### On the biaxial strain in the (100) plane required for a given band gap in Al2Cu2TeS3 (C2)

The aim is to find the biaxial strain in the (100) plane at which Al2Cu2TeS3 (C2) has a band gap of 1.14 eV, to within 0.01 eV. Calculations were carried out with PBEsol in the unnamed plane-wave code. Results can be obtained at 0, +0.75, +1.5 and +2.25 %, but not at intermediate or further settings.

The search begins at +2.25 %, where the result is 1.02 eV.

With the first run at the outermost setting and its value too low, only settings on the opposite side are left to consider. The next run, at +1.5 %, gives 1.06 eV.

A straight line through the last two runs reaches the target at about 0.00 %. The nearest available setting, 0 %, gives 1.14 eV.

The tolerance is satisfied with this run, which concludes the search after three runs.